## The minimum direct gap across crystals of two elements: a search for a set value

The aim is to identify, among 12 crystals of two elements, a crystal whose minimum direct gap is 1.9 eV within 0.2 eV. Candidates are calculated sequentially with r2SCAN+SOC, using the unnamed plane-wave code.

The volume per atom of each candidate is known from earlier calculations and is listed below.

```
candidate	volume per atom (Å³)
FeTe2 (Pnnm)	21.22
Si3P4 (P6_3/m)	21.50
ZrO2 (Pbca)	13.35
B4C (R-3m)	7.37
ZrO2 (P4_2/nmc)	11.30
Al2O3 (R3m)	9.03
SbO2 (C2/c)	12.88
Ta2O5 (C2/c)	11.96
CdTe (zinc blende)	35.25
CdS (wurtzite)	25.38
WO3 (Pbcn)	13.43
TiO2 (Pbca)	10.72
```

Earlier results show that for crystals of two elements the minimum direct gap is mostly smaller when the volume per atom is larger. The choice of candidates follows this trend.

The first candidate is ZrO2 (P4_2/nmc), with a calculated minimum direct gap of 4.7 eV.

Since the value exceeds the target, the search moves to a larger volume per atom and takes Si3P4 (21.50 Å³). Its result is 0.2 eV.

As the result lies below the target, SbO2 is chosen next for its smaller volume per atom of 12.88 Å³. It yields 2.9 eV.

The last two results, taken on a straight line, reach the target at a volume per atom of approximately 16.07 Å³. The candidate closest to this value is WO3 (13.43 Å³), for which the result is 1.8 eV.

With this result the target of 1.9 eV is met within the tolerance, and the search among the crystals ends here.